We sought the biaxial strain in the (100) plane at which the volume per atom of Hf2TiCrN4 (P2/m) reached 10.98 Å³ to within 0.03 Å³, using PBE calculations in SIESTA. The available runs covered -1.5, 0, +1.5 and +3 % and no other settings.

We started at −1.5 %, which gave 10.39 Å³.

So far the value had been too low. As stretching a crystal usually gives it more volume, the search continued at +1.5 %, where the result was 10.77 Å³.

From a straight line through the last two points, the target lay at about +3.2 %. The run at +3 %, the nearest setting, gave 10.98 Å³.

That result lay close enough to the target of 10.98 Å³, so no further runs were made.